**Selection among crystals that contain copper by band gap**

Which of 9 crystals that contain copper has a band gap of 1.77 eV, within 0.05 eV? The band gap is calculated with HSE12 in VASP 6.6.1, one candidate at a time. The structures were not relaxed with the method used here but were obtained earlier with HSE06. Known mean atomic masses of the candidates:

```
candidate            mean atomic mass (u)
AlCuSe2 (I-42d)                      62.1
ZnCu2GeSe2S2 (C2)                    60.9
CuInS2 (I-42d)                       60.6
ZnCuAgSnSe4 (C2)                     83.9
AlGaCu2Se4 (P222_1)                  67.5
CaCu2GeSe2S2 (C2)                    57.7
AlGaCu2Se4 (I-4)                     67.5
InCuTeS (Cc)                         84.5
ZnCuAgSnSe4 (I-4)                    83.9
```

For crystals that contain copper, earlier results suggest that a higher mean atomic mass usually comes with a smaller band gap, so the choice follows that trend.

We start with ZnCu2GeSe2S2, which gives 1.69 eV. This is too low, so a crystal with a lower mean atomic mass is taken next: CuInS2, with 60.6 u. It gives 1.71 eV. The value is too low. Moving to a lower mean atomic mass, we calculate CaCu2GeSe2S2, whose mean atomic mass is 57.7 u, and obtain 2.58 eV. The search ends here without a result. According to the results so far and the rule that guided the search, the mean atomic mass of the wanted crystal should lie in the interval from 57.7 u to 60.6 u. No untried candidate has a mean atomic mass in that interval. The closest value, 1.71 eV, belongs to CuInS2.